**Searching crystals that contain barium for a chosen band gap**

Which of 11 crystals that contain barium has a band gap of 6.2 eV, within 0.2 eV? To answer this, we calculate the band gap with LAK in VASP, one candidate at a time. These calculations start from structures that had been relaxed with HSE06, not with the method used for the values themselves. The mean atomic mass is already known for every candidate and is listed in the table below.

| candidate | mean atomic mass (u) |
|---|---|
| BaSnF6 (R-3m) | 46 |
| Ba2LuRuO6 (Fm-3m) | 65 |
| Ba3Zr2PbO9 (P-3m1) | 63 |
| BaGeF6 (R-3m) | 40 |
| Ba2Al3GaO8 (P3) | 40 |
| Ba2ZrTiO6 (P4/mmm) | 51 |
| Ba3Zr2TiO9 (P-3m1) | 52 |
| Ba2HfTiO6 (P4/mmm) | 60 |
| BaSiF6 (R-3m) | 35 |
| BaGa2O4 (P6_322) | 49 |
| BaAl2O4 (P6_322) | 36 |

For crystals that contain barium, a higher mean atomic mass has mostly gone together with a smaller band gap in earlier results. We use this to decide which candidate to try.

Our first choice is Ba3Zr2PbO9, and its band gap turns out to be 3.7 eV. That is too low, so the next candidate should have a lower mean atomic mass: Ba2ZrTiO6, at 51 u. It gives 2.4 eV. Ba2ZrTiO6 does not behave as the rule of thumb predicts, since its result moved away from the target. So other factors besides the mean atomic mass play a part, and the search continues. As the value falls short of the target, a crystal with a lower mean atomic mass is chosen next. This is BaSiF6, at 35 u, and the result is 8.5 eV. This is above the target. A higher mean atomic mass should help. BaSnF6 has a mean atomic mass of 46 u, and its result is 6.2 eV. With this result the search ends: this crystal is the one that was looked for.